### Screening sheets that contain bismuth for a desired minimum direct gap

This search covers 9 sheets that contain bismuth. The target is a minimum direct gap of 1.432 eV, within 0.030 eV, calculated with r2SCAN+D3(BJ) in GPAW for one candidate at a time. The mean nearest-neighbour distance of every candidate is known from previous calculations and is tabulated as follows.

| candidate | form | mean nearest-neighbour distance (Å) |
|---|---|---|
| Tl2Pt4Bi3I3 | single layer | 2.756 |
| BiTeCl | 3 layers | 2.966 |
| SrBiS2F | single layer | 2.547 |
| BiTeI | 4 layers | 3.116 |
| BiClO | 2 layers | 2.559 |
| Bi2Se3 | single layer | 2.894 |
| Bi2S3 | parallel, S over S | 2.772 |
| Bi2Te2Se | parallel, Te over Te | 3.016 |
| Bi2Te3 | 2 layers | 3.093 |

Previous calculations on sheets that contain bismuth show a tendency for the minimum direct gap to be smaller when the mean nearest-neighbour distance is larger, and this informs the selection. For the first candidate, Bi2Te3, the minimum direct gap is found to be 0.879 eV. The value lies below the target. The next candidate has a smaller mean nearest-neighbour distance: BiTeCl, at 2.966 Å, which gives 0.563 eV. The result for BiTeCl moved away from the target, contrary to the rule of thumb. The mean nearest-neighbour distance therefore does not decide the matter alone. The search continues. Since the result is too low, Bi2S3 is chosen next for its smaller mean nearest-neighbour distance of 2.772 Å. The result is 1.430 eV. This lies within the tolerance of the target, and the crystal is the one looked for. The search ends after three runs.